Tuning the strain normal to the plane of YN (rock salt) through the biaxial strain in the (001) plane

The strain normal to the plane of YN (rock salt) is to be brought to -0.8 %, within 0.1 %, by choosing the biaxial strain in the (001) plane. Calculations use LDA in CP2K 2026.2. Only the settings -1.6, -0.8, +0.8 and +1.6 % are available for calculation.

The first run, at -1.6 %, gives 0.8 %.
The last result was too high. The relevant physical fact is that a crystal that is stretched in a plane usually gets thinner across it. Accordingly, -0.8 % was chosen next. This run gave 0.4 %.
A linear estimate from the last two runs places the target near +1.60 %. The run at +1.6 %, the nearest available setting, gives -0.7 %.
The target is met within the tolerance. The search ends with this run.